# Search among crystals that contain tin for a given band gap

Task: find, among 14 crystals that contain tin, a crystal whose band gap is 4.5 eV (tolerance 0.2 eV). Method: mBJ, program: VASP 6.6.1, one candidate per run. The crystal structures had been relaxed with PBE beforehand. For each candidate, the mean atomic mass is already available:

| candidate | structure | mean atomic mass (u) |
|---|---|---|
| Ge3SnTe4 | Cmmm | 106 |
| VCoSn | half-Heusler | 76 |
| Hf2GeSnO8 | I-4m2 | 56 |
| ZrTiSn2O6 | Amm2 | 47 |
| ZrHf2SnO8 | I-42m | 58 |
| Hg4GeSnSe8 | C2 | 116 |
| Zr2SiSnO8 | I-4m2 | 38 |
| SnPb3Se2S2 | Cmmm | 120 |
| Sn8Te3Se3S2 | Pmm2 | 102 |
| SrSnO3 | P4/mbm | 51 |
| Sn2Se3S | R-3m | 84 |
| Ba2SrTi2SnO9 | Cmmm | 48 |
| SnSiO4 | P2_1 | 35 |
| GeSnS2 | R-3m | 64 |

Earlier results for crystals that contain tin show that those with a higher mean atomic mass mostly have a smaller band gap. This guides the choice of the next candidate.

1. First candidate: VCoSn, with 0.9 eV.
2. The value is below the target. The next candidate, SnSiO4, has a lower mean atomic mass of 35 u and yields 4.5 eV.

This is the crystal that was looked for. The search took two runs.